Finding the share of Co replaced by Ni at which Ti2CoW (P4/mmm) has the wanted bulk modulus

For Ti2CoW (P4/mmm), the task is to tune the share of Co replaced by Ni until the bulk modulus is 197.87 GPa, within 0.70 GPa. Each setting is calculated with PBEsol in the unnamed code. Only the settings 0, 33.3, 66.7 and 100 % are available for runs.

At 33.3 %, the starting point, the result is 193.55 GPa.
The result falls short of the target, but one run alone cannot show which way to move. We therefore ran 66.7 %, which gives 189.00 GPa.
A linear estimate from the two most recent runs gives about 2 %. The nearest available setting is 0 %, which yields 197.93 GPa.
This lies close enough to the target value of 197.87 GPa, so no further runs are needed.

The runs described so far are summarised below, in the order in which we made them.

| share replaced (%) | bulk modulus (GPa) |
|---|---|
| 33.3 | 193.55 |
| 66.7 | 189.00 |
| 0 | 197.93 |